**Screening of crystals of three elements for a target minimum direct gap**

Among 10 crystals of three elements, a crystal with a minimum direct gap of 1.38 eV within 0.06 eV is sought. The candidates are calculated one after another with LDA in SIESTA. The following table gives the mean atomic mass of every candidate, which is known in advance.

```
candidate  structure  mean atomic mass (u)
SnSiO4          P321                 35.13
AlGa2Sb3       I-4m2                 88.62
LiInO2        P4/nmm                 38.44
LiTeH         Pmc2_1                 45.18
W3MoS8          Pmm2                 75.33
In2SeS        P2_1/m                 85.17
Sn2SeS3       Pmn2_1                 68.76
CrBiO3           R3c                 61.79
YAl3O6            R3                 26.58
AuIrSe2         R-3m                136.78
```

Among crystals of three elements, a higher mean atomic mass has been found in earlier results to go mostly with a smaller minimum direct gap, and the selection was guided accordingly. For YAl3O6, the first crystal calculated, the minimum direct gap comes out as 5.22 eV. This result is too high, so a crystal with a higher mean atomic mass is taken next: AlGa2Sb3, with a mean atomic mass of 88.62 u. It gives 0.38 eV. A linear estimate from the two most recent results suggests a mean atomic mass of roughly 75.80 u. The closest candidate left is W3MoS8, at 75.33 u, which yields 1.42 eV. This crystal is therefore the one that was sought, and the search was concluded after three runs.